For GaN (zinc blende), the density depends on the pressure. We look for the setting that gives 5.989 g/cm³, within 0.010 g/cm³, using PBE in CP2K. The choice is restricted. Runs are possible at 0, 2, 4, 6 and 8 GPa, and not at values in between.

The first run, at 0 GPa, gives 5.853 g/cm³.
Here the result is too low. Since pressure raises the density, we can tell where to look rather than guess. The next run uses 2 GPa, and it yields 5.920 g/cm³.
Drawing a straight line through the last two results, we expect the target near 4.1 GPa. We run at 4 GPa, the closest setting available, and obtain 5.985 g/cm³.
This is within the tolerance of the target, so the search ends after three runs.